**Setting the thickness of a film with (100) faces so that VO2 (P4_2/mnm) has the required mean nearest-neighbour distance**

Which thickness of a film with (100) faces gives VO2 (P4_2/mnm) a mean nearest-neighbour distance of 1.8417 Å, within 0.0030 Å? Runs with PBEsol in VASP settle this. The runs are restricted to 4.5, 6.8, 9.1 and 11.3 Å, and no other settings are available.

A first calculation at 9.1 Å yields 1.8296 Å.

Too low, but the direction cannot be judged from one point. A second run at 11.3 Å gives 1.8436 Å.

That is close enough to the target, so we stop here.